At which share of Au replaced by Rh does the mean nearest-neighbour distance of Au (fcc) come to 2.679 Å, within 0.010 Å? Calculations with PBEsol in Quantum ESPRESSO answer this. Only the settings 0, 25, 50, 75 and 100 % can be used for the calculations.

The search begins at 0 %. The result is 2.885 Å. The starting setting sat at the edge of what is available, and the value it produced is too high. That leaves only settings on one side. Running 25 % next gives 2.832 Å.

From the last two runs, a linear estimate places the target near 97 %. The run at 100 %, the nearest available setting, gives 2.675 Å. That result is close enough to 2.679 Å, and the search stops.